**The ionisation energy of films that contain magnesium and the search for a match**

Which of 13 films that contain magnesium has an ionisation energy of 6.0 eV, within 0.2 eV? We calculate the ionisation energy for one candidate at a time, with PBEsol in GPAW. For each candidate, the band gap comes from earlier calculations. They are listed here.

```
candidate            crystal structure                     film  band gap (eV)
MgGeP2(110)                      I-42d                    6.1 Å            0.5
Mg5Si5Sb2As8(11-20)                  –  10 Å, Sb at the surface            0.3
MgGeO3(100)                          –   11 Å, O at the surface            2.0
MgCd2Se3(100)                    I-4m2                    8.6 Å            1.7
MgZnSeS(11-20)                    P3m1                    6.0 Å            2.7
MgSiAs2(11-20)                       –  10 Å, As at the surface            0.4
MgCdSe2(11-20)                    R-3m                    7.9 Å            0.6
CaMgSi(001)                       Pnma                    4.1 Å            0.5
Mg3Zn5Sn2O10(11-20)                  –   8 Å, Sn at the surface            1.8
MgTa2O6(001)                  P4_2/mnm                   18.4 Å            2.7
Mg3ZnCd2Te6(010)                    Cm                    6.8 Å            1.9
Mg3Zn2CdTe6(10-10)                P31m                   20.1 Å            1.7
KMgAs(11-20)                    P6_3mc                    8.9 Å            0.7
```

Earlier results for films that contain magnesium show a pattern. Those with a larger band gap mostly have a higher ionisation energy. This guides the choice of the next candidate.

For Mg5Si5Sb2As8(11-20), the first candidate, the ionisation energy is 4.6 eV.

That falls short. Next is MgCd2Se3(100), whose band gap is larger at 1.7 eV. The calculation yields 5.9 eV.

This is the crystal the search was looking for.